Share of In replaced by Al required for a target transverse speed of sound in InAs (zinc blende)

Calculations with PBEsol, carried out in VASP 6.6.1, were used to determine the share of In replaced by Al at which the transverse speed of sound of InAs (zinc blende) equals 2.25 km/s within 0.04 km/s. Calculations are available only at the following settings: 0, 25, 50, 75 and 100 %.

At 50 %, the initial calculation yields 2.59 km/s. The value is higher than required. A second run, at 25 %, is needed to see which way it changes, and it gives 2.37 km/s. A straight line through the last two runs reaches the target at about 11 %. The nearest available setting is 0 %, which gives 2.15 km/s. No setting meets the tolerance. The target of 2.25 km/s lies between the results for the neighbouring settings 0 % and 25 %, but neither is close enough. The closer of the two is 0 %, with 2.15 km/s. A straight line between the two results reaches the target at about 11 %.